**Adjusting the lattice parameter c of Hf2TiO6 (Immm) by varying the pressure**

To determine the pressure at which Hf2TiO6 (Immm) attains a lattice parameter c of 10.3681 Å, within 0.0050 Å, a series of PBEsol calculations was carried out in the unnamed code. Only the settings 0, 2, 4 and 8 GPa can be examined, as the runs are restricted to these values.

A first run at 0 GPa produces 10.4704 Å. It is known that pressure usually shortens the lattice parameters. As the result so far was too high, the search continued with 4 GPa, yielding 10.4181 Å. A linear estimate based on the two most recent runs places the target near 7.8 GPa, so the next calculation is made at 8 GPa, the closest available setting. It yields 10.3694 Å. This lies within the tolerance, and the search ended there.